This search determined the biaxial strain in the (11-20) plane at which the density of ZnCdTeSe (P3m1) equalled 5.63 g/cm³ within 0.01 g/cm³, using Stillinger-Weber in LAMMPS 22 Jul 2025. Only the settings 0, +0.75, +1.5 and +2.25 % were open to calculation.

The search began at 0 %, where the calculation gave 5.68 g/cm³.

+0.75 % was tried next and gave 5.63 g/cm³. It had been chosen because the value was too high and because stretching a crystal usually lowers its density. The result lay within the tolerance around the target of 5.63 g/cm³, so no further run was made.